# Crystals of four elements and their minimum optical phonon frequencies: finding a match

The question is which of 10 crystals of four elements has a minimum optical phonon frequency of 24 cm⁻¹, within 2 cm⁻¹. We calculate the minimum optical phonon frequency with GFN1-xTB in tblite 0.8.0, one candidate at a time.

So before starting, here is the bulk modulus of each candidate, as found in earlier calculations.

| candidate | structure | bulk modulus (GPa) |
|---|---|---|
| Al7GaAs4P4 | Pmm2 | 68 |
| NbMo3Se4S4 | P3m1 | 51 |
| Al5GaAs3P3 | Cm | 67 |
| Al3BAs2P2 | Pm | 80 |
| AlGa2As2P | C2 | 61 |
| Ga2In3AsP4 | R3m | 68 |
| Ga2In5As3P4 | R3m | 63 |
| W3MoSe2S6 | Imm2 | 58 |
| In6SbAs2P3 | P31m | 59 |
| TaW2MoS8 | P-6m2 | 60 |

So for crystals of four elements, the earlier results suggest a rule: when the bulk modulus is higher, the minimum optical phonon frequency is mostly higher too. We use that to pick candidates.

We start with NbMo3Se4S4, and its minimum optical phonon frequency comes out at 11 cm⁻¹. Too low. We go to a higher bulk modulus and take W3MoSe2S6, whose bulk modulus is 58 GPa. That gives 24 cm⁻¹. Since the result is within the tolerance of the target value, this is the crystal we wanted.